In this example we want to find the biaxial strain in the (0001) plane at which the band gap of AlGaIn2O6 (R3) comes to 1.712 eV, within 0.020 eV. We answer this with calculations using PBEsol in VASP 6.6.1. Only -1.2, 0, +1.2 and +2.4 % are available as settings for the runs, and any answer must be chosen from among them.

Our first calculation, at +1.2 %, yields 1.883 eV. That lies above the target, and one run alone cannot tell us the direction. A second run at 0 % gives 2.038 eV. A straight line through the last two runs reaches the target at about +2.5 %. The nearest setting available is +2.4 %, and it gives 1.707 eV. The result lies within the tolerance, which means the search is finished. Reaching 1.712 eV took three runs.

The table below lists every run described above, in the order in which we carried them out.

```
strain (%)  band gap (eV)
1.2                 1.883
0                   2.038
2.4                 1.707
```